## Which of the crystals that contain tungsten has the wanted mean nearest-neighbour distance

The task here is to find, among 11 crystals that contain tungsten, a crystal whose mean nearest-neighbour distance is 2.72 Å within 0.03 Å. Each candidate is calculated in turn with MS2 in GPAW. The table below gives the mean atomic mass of each candidate, which is known beforehand.

```
candidate  structure  mean atomic mass (u)
WMo        CsCl type                   140
FeW        CsCl type                   120
TaWCN           Pmm2                    98
TiTaCo9W        P4mm                    79
NiWSi4          C2/m                    59
Na2TiWO6          R3                    37
RuWCN           Pmm2                    78
NaTiAgWO6         R3                    46
WC         NiAs type                    98
TaW             Cmmm                   182
WMo2          I4/mmm                   125
```

Earlier results for crystals that contain tungsten show that those with a higher mean atomic mass mostly have a larger mean nearest-neighbour distance. We use this to guide the choice among the candidates.

Our first calculation is for NiWSi4, and the result is 2.36 Å.

We are below the target, so a crystal with a higher mean atomic mass comes next. For FeW, with 120 u, the value is 2.59 Å.

A straight line through the last two results puts the target at a mean atomic mass of about 154 u. Of the candidates left, WMo comes nearest, at 140 u, and it gives 2.72 Å.

This value lies within the tolerance of the target, so this crystal is the one we were looking for.